We wish to identify which of 13 films that contain oxygen comes within 0.20 eV of an electron affinity of 4.61 eV. Each candidate is calculated separately in CP2K 2026.2 with LDA. It should be mentioned that the crystal structures were taken from an earlier relaxation with r2SCAN.

Earlier calculations have already given the band gap of every candidate. These values are collected in the following table.

| candidate | crystal structure | film | band gap (eV) |
|---|---|---|---|
| GaAgO2(11-20) | R-3m | 9.0 Å | 0.642 |
| ZnO(110) | zinc blende | 6.4 Å | 1.345 |
| ScGaCu2O4(11-20) | P-3m1 | 7.7 Å | 0.902 |
| Al2O3(11-20) | R3m | 9.1 Å | 3.323 |
| BSbO4(110) | I4_1/amd | 8.9 Å | 1.447 |
| MnSeO3(100) | Pnma | 12.0 Å | 0.926 |
| MgO(10-10) | wurtzite | 5.7 Å | 2.741 |
| NaNiO2(100) | C2/m | 5.0 Å | 0.210 |
| AlInO3(11-20) | R3m | 11.4 Å | 1.531 |
| ScOF(010) | P2_1/c | 7.7 Å | 2.890 |
| LaCuSO(100) | P4/nmm | 7.9 Å | 1.657 |
| Ti2N2O(010) | Cc | 5.1 Å | 1.611 |
| Ga2O3(001) | C2/m | 22.6 Å | 1.050 |

Within films that contain oxygen, earlier results show that the electron affinity is mostly smaller when the band gap is larger. This observation guides the choice that follows. Our starting candidate is ZnO(110), whose electron affinity is found to be 4.97 eV. Because this is too high, the next run is for AlInO3(11-20), a crystal with a larger band gap (1.531 eV). It yields 5.19 eV. Here the rule of thumb fails: the result for AlInO3(11-20) is further from the target. The band gap is a useful guide, but not a complete one. Since the value is too high, the next candidate should have a larger band gap. We take LaCuSO(100) (1.657 eV) and find 2.51 eV. The result lies below the target. We therefore turn to Ti2N2O(010), which has a smaller band gap of 1.611 eV, and obtain 4.67 eV. With this result we have found the crystal we were looking for, and no further candidates need to be examined.